Goal: find among 13 films that contain nickel one with a work function of 3.9 eV within 0.1 eV. Candidates are calculated one after another using r2SCAN in VASP. The mean nearest-neighbour distance of each candidate is known from earlier calculations. The table below lists them.

| candidate | crystal structure | film | mean nearest-neighbour distance (Å) |
|---|---|---|---|
| NiS(10-10) | NiAs type | 8.8 Å | 2.325 |
| LaNi2Ge2(100) | I4/mmm | 6.2 Å | 2.470 |
| TiNiSi4(101) | P4/mmm | 6.3 Å | 2.353 |
| Ni2Cu5(100) | C2/m | 8.2 Å | 2.446 |
| Ni2PtSi4(11-20) | R-3m | 7.3 Å | 2.297 |
| NiPdSi2(010) | Pmmn | 6.6 Å | 2.342 |
| Ni3Sn(111) | Cu3Au type | 8.5 Å | 2.529 |
| Ni2Cu3(001) | C2/m | 3.9 Å | 2.408 |
| NiTeSe(11-20) | P3m1 | 9.3 Å | 2.371 |
| NiSi(010) | Pmmn | 16.4 Å | 2.313 |
| Sc2InNi2(100) | P4/mbm | 3.5 Å | 2.482 |
| Mg4Ni3(001) | C2/m | 10.7 Å | 2.462 |
| HfNiGe2(100) | Pmn2_1 | 3.9 Å | 2.400 |

Among films that contain nickel, a larger mean nearest-neighbour distance mostly goes with a smaller work function. This is known from earlier results. The search uses it to pick candidates.

The first candidate is Sc2InNi2(100). Its work function comes out as 3.2 eV. The result is below the target. Ni2Cu3(001) has a smaller mean nearest-neighbour distance (2.408 Å) and is tried next. It gives 4.6 eV. Drawing a straight line through the last two results gives a mean nearest-neighbour distance of about 2.445 Å. Ni2Cu5(100), at 2.446 Å, is the nearest candidate left. Its result is 4.6 eV. That is too high. Next comes a crystal with a larger mean nearest-neighbour distance: LaNi2Ge2(100), at 2.470 Å. It gives 3.8 eV. This is the crystal the search was for. The search ends.